The aim here is to find the biaxial strain in the (001) plane that gives Si5Sn (I-4m2) a density of 3.03 g/cm³ within 0.01 g/cm³. All calculations were done with LAK in VASP. Only -3, -1.5, 0, +1.5 and +3 % can be used as settings.

A first run at 0 % results in 3.15 g/cm³.

I found the value to be too high. As stretching a crystal usually lowers its density, the next setting to try was +3 %, and it gave 3.03 g/cm³.

That is close enough to the target of 3.03 g/cm³, and no further runs were needed.